We wish to identify which of 10 crystals of space group I4mm comes within 5.00 GPa of a bulk modulus of 158.22 GPa. Each candidate is calculated separately in UPET with PET-OMat-S.

Before we begin, it is helpful to see the mean nearest-neighbour distance of each candidate. The values in the table come from earlier calculations.

| candidate | mean nearest-neighbour distance (Å) |
|---|---|
| CoNiRu | 2.510 |
| Ti2NbC2N | 2.127 |
| TmFe2SiGe | 2.432 |
| Ti2NbCN2 | 2.123 |
| AlIn3Co2Ni2 | 2.625 |
| Fe2Co2Ni3Pt | 2.519 |
| Zr2NbCN2 | 2.248 |
| TiCoRuSi6 | 2.417 |
| Hf2NbCN2 | 2.237 |
| Sc2Hf2CuAg3 | 2.885 |

Earlier results for crystals of space group I4mm show that those with a larger mean nearest-neighbour distance mostly have a lower bulk modulus. We use this trend to guide our choice.

1. A first calculation is made for AlIn3Co2Ni2. The result is 127.25 GPa.
2. Since the value is too low, the next candidate should have a smaller mean nearest-neighbour distance. We take CoNiRu (2.510 Å) and find 187.42 GPa.
3. If we draw a straight line through the last two results, we expect the target near a mean nearest-neighbour distance of 2.566 Å. The closest remaining crystal is Fe2Co2Ni3Pt (2.519 Å), which yields 176.11 GPa.

At this point the search has no crystal to propose. With 158.22 GPa as the goal, the results so far and the rule we followed indicate a mean nearest-neighbour distance between 2.519 Å and 2.625 Å for the wanted crystal. None of the remaining candidates has a value in that range. For reference, the closest result was that of Fe2Co2Ni3Pt, at 176.11 GPa.